### Dependence of the volume per atom of AlGaIn6N8 (Pm) on biaxial strain in the (001) plane

We sought the biaxial strain in the (001) plane at which the volume per atom of AlGaIn6N8 (Pm) reaches 14.32 Å³ within 0.02 Å³, using SevenNet-l3i5+D3(BJ) calculations in SevenNet 0.13.0. Calculations are available only at the following settings: -1.5, -1, -0.5 and 0 %.

The search started at -1.5 % with a result of 14.26 Å³.

It is known that stretching a crystal usually gives it more volume. As the value so far was too low, the search moved to -1 %, where the result was 14.36 Å³.

Although the target of 14.32 Å³ is bracketed by the results at the adjacent settings -1.5 % and -1 %, neither result lies within the tolerance. Of the two, -1 % comes closest, giving 14.36 Å³. Interpolating linearly between them places the target near -1.20 %.